# Search over pressure for a prescribed density of AlNi3 (Cu3Au type)

At which pressure does the density of AlNi3 (Cu3Au type) come to 8.172 g/cm³ within 0.030 g/cm³? This was determined from a series of PBEsol calculations performed with Quantum ESPRESSO 7.5. Runs are available at 0, 4, 8, 12 and 16 GPa and at no other settings.

We began at 0 GPa, which yields 7.733 g/cm³. Given that pressure raises the density, and that the value found so far is too low, the search continues at 4 GPa. The result there is 7.890 g/cm³. From the last two runs, a linear estimate puts the target at approximately 11.2 GPa. At 12 GPa, the closest available setting, the value is 8.155 g/cm³. This meets the target within the tolerance, and the search is therefore complete.